The task is to pick out, from 10 sheets that contain selenium, a crystal whose energy above the bulk is 0.40 J/m² within 0.01 J/m². Each candidate is calculated in turn with PBE+D3(BJ), using CP2K 2026.2.

We already have the layer spacing of each candidate from earlier calculations. I have listed them here:

```
candidate	form	layer spacing (Å)
GaSe	3 layers	8.07
Bi2Sb2Te3Se3	2 layers	9.76
BiSbTe2Se	3 layers	9.92
Sb2Se3	3 layers	9.36
BiSbSe3	2 layers	9.45
SnSe2	4 layers	5.95
GeSnSe4	2 layers	5.88
SnSeS	3 layers	5.84
GaSbTeSe2	2 layers	9.61
BiSb3Te2Se4	2 layers	9.61
```

The choice was guided by earlier results for sheets that contain selenium, where those with a larger layer spacing mostly had a higher energy above the bulk.

First came GaSbTeSe2. Its energy above the bulk came out at 0.50 J/m². Too high, so the search moved to a smaller layer spacing. The next candidate, SnSe2 with 5.95 Å, gave 0.40 J/m². Since that is close enough to 0.40 J/m², this crystal is the one the search was meant to find, and the search ends after two runs.